The goal is a mean nearest-neighbour distance of 2.0782 Å for BaCaTi2O6 (P4/mmm), within 0.0020 Å. We look for the pressure that gives it. The runs use PBE in VASP. The catch is that runs exist for 0, 4, 8 and 12 GPa and for nothing in between.

Start with 8 GPa. The value comes out at 2.0910 Å. The value came out too high. What we know is that pressure usually brings the atoms closer together. So 12 GPa is the sensible next step. It gives 2.0780 Å. That result falls inside the tolerance. The search ends here, with two runs in total.